We want to find the strain along [100] under uniaxial stress at which Si3Ge (P2/m) has a transverse strain of 0.23 %, to within 0.02 %. The calculations are done with GFN1-xTB in tblite 0.8.0. For this question, only the settings -1, -0.5, +0.5 and +1 % are open to us in the runs.

We begin with −0.5 %, which yields 0.11 %.

Known from physics: a crystal that is stretched in one direction usually shrinks across it. With the current value too low, the search moves to −1 % and obtains 0.22 %.

That is close enough to the target, and no further run is needed.